We want the share of Si replaced by Ge at which Ca3SiO (Imma) has a lattice parameter c of 6.6782 Å. A deviation of up to 0.0010 Å is acceptable. The calculations use PBE+D3(BJ) in CP2K. Only the settings 0, 25, 50, 75 and 100 % are open to us.

We begin at 0 %. The result is 6.6543 Å. The first run used an extreme setting. Its value is too low. Only settings on one side remain. The next run uses 25 %. It gives 6.6623 Å. By a linear estimate, the target lies at about 75 %. The nearest setting available is 75 %, which yields 6.6778 Å. The target was 6.6782 Å. This result lies within the tolerance, so we stop after three runs.